Among 11 crystals of space group P-3m1, the one sought has a maximum zone-centre phonon frequency without LO shift of 777.9 cm⁻¹, allowing 30.0 cm⁻¹. Its maximum zone-centre phonon frequency without LO shift is obtained candidate by candidate with PBEsol in VASP 6.6.1.

From earlier calculations, the volume per atom of every candidate is already known:

| candidate | volume per atom (Å³) |
|---|---|
| Cs2PtF6 | 18.4 |
| Mg3P2 | 19.2 |
| Li2ScInO4 | 12.9 |
| In3Ir2 | 19.2 |
| Sc3C2Cl | 14.6 |
| NaLi2H3 | 9.8 |
| Li2CuCl3 | 16.1 |
| AlInCu2O4 | 11.8 |
| Y3Mg2Zn | 24.8 |
| LuGa2InO6 | 11.6 |
| Ba3HfSn2O9 | 14.2 |

Earlier results for crystals of space group P-3m1 show that those with a larger volume per atom mostly have a lower maximum zone-centre phonon frequency without LO shift. This guides the choice among the candidates. A first calculation, for Sc3C2Cl, yields 617.1 cm⁻¹. With the result too low, AlInCu2O4 is chosen for its smaller volume per atom of 11.8 Å³. It returns 753.3 cm⁻¹. That value meets the target of 777.9 cm⁻¹, so this crystal is the one looked for.